For Ca3ZnF8 (Cmmm), we look for the biaxial strain in the (100) plane that gives a density of 3.333 g/cm³ within 0.010 g/cm³, using PBEsol calculations in VASP 6.6.1. The setup permits runs at -3.6, -2.4, -1.2 and 0 %. No intermediate or further settings enter the calculation.

Starting at 0 %, we find 3.194 g/cm³. So far the value is too low. We know that stretching a crystal usually lowers its density. The next run therefore uses −1.2 % and returns 3.251 g/cm³. The last two runs define a line that meets the target at roughly −2.9 %. We take the nearest setting, −2.4 %, and get 3.309 g/cm³. We keep the direction and extend it to −3.6 %. The result is 3.370 g/cm³. Between the adjacent settings −3.6 % and −2.4 % the result passes the target of 3.333 g/cm³, but neither value is close enough. The best available is −2.4 %, which gives 3.309 g/cm³. A linear estimate puts the target at about −2.9 %.